## Finding a crystal with a given density among crystals that contain mercury

The target is a density of 6.3 g/cm³, with a tolerance of 0.1 g/cm³. There are 10 crystals that contain mercury to choose from. We calculate them one at a time, with PET-OMat-S+D3(BJ) in UPET. Before starting, look at the mean atomic mass. The table gives it for all candidates.

```json
[
  {"candidate": "Cd2HgTe2S (Imm2)", "mean atomic mass (u)": 118.8},
  {"candidate": "Hg3Te2Se (P3m1)", "mean atomic mass (u)": 156.0},
  {"candidate": "ZnCdHgTe3 (P3m1)", "mean atomic mass (u)": 126.9},
  {"candidate": "Zn3HgSeS3 (R3m)", "mean atomic mass (u)": 71.5},
  {"candidate": "Cd3Hg3Te4S2 (Pm)", "mean atomic mass (u)": 126.1},
  {"candidate": "Zn3HgSe4 (Pm)", "mean atomic mass (u)": 89.1},
  {"candidate": "Hg4Se3S (P-43m)", "mean atomic mass (u)": 133.9},
  {"candidate": "HgS (wurtzite)", "mean atomic mass (u)": 116.3},
  {"candidate": "Cd3HgTe4 (Cm)", "mean atomic mass (u)": 131.0},
  {"candidate": "Hg6Te2Se3S (P3m1)", "mean atomic mass (u)": 144.0}
]
```

Earlier work on crystals that contain mercury gives us a hint. If the mean atomic mass is higher, the density is mostly higher as well. We follow this hint when choosing. We start with ZnCdHgTe3. The calculation gives 6.5 g/cm³. The result is above what we want. We turn to Cd2HgTe2S, which has a lower mean atomic mass of 118.8 u. Its calculation gives 6.3 g/cm³. This is the crystal we were looking for. The search stops here.